Finding the pressure that gives BAs (zinc blende) a target elastic constant C44

Here we search for the pressure that brings the elastic constant C44 of BAs (zinc blende) to 169.0 GPa within 1.0 GPa, using PBEsol in Quantum ESPRESSO. We can only run the calculation at the following settings: 0, 3, 6, 9 and 12 GPa.

Our first calculation is at 0 GPa. It gives 148.8 GPa. The first run used a setting at one end of the range, and its value came out too low. That leaves only settings on one side, so the next run uses 3 GPa, which gives 154.6 GPa. That step helped but did not reach the target, so we continue to 6 GPa and get 159.8 GPa. Fitting a straight line through the last two results gives about 11.3 GPa. The next run is at 12 GPa, as close as we can get, and it gives 169.1 GPa. With this, we are within the tolerance of the target, and no further runs are needed.

For reference, all of these runs are collected here in the order they were carried out.

\begin{tabular}{lr}
\hline
pressure (GPa) & C44 (GPa) \\
\hline
0 & 148.8 \\
3 & 154.6 \\
6 & 159.8 \\
12 & 169.1 \\
\hline
\end{tabular}